**Finding the biaxial strain in the (0001) plane that gives LaGaO3 (R-3c) a set static permittivity**

r2SCAN calculations in the unnamed plane-wave code are used to find the biaxial strain in the (0001) plane at which LaGaO3 (R-3c) has a static permittivity of 33.8, to within 0.3. Runs are limited to 0, +1.2, +2.4 and +3.6 %.

The first run, at 0 %, gives 30.7. First run at an extreme setting: the value is too low. All remaining settings lie on one side of it. Next is +1.2 %, with a result of 31.9.

Drawing a straight line through the last two results gives about +3.1 %. +3.6 % is the nearest setting and yields 36.6. A straight line through the last two runs reaches the target at about +2.2 %. Nearest available setting: +2.4 %, giving 33.8. This meets the target within the tolerance, and no further runs are needed.

The runs described so far, in the order they were made:

```
strain (%)  static relative permittivity
0                                   30.7
1.2                                 31.9
3.6                                 36.6
2.4                                 33.8
```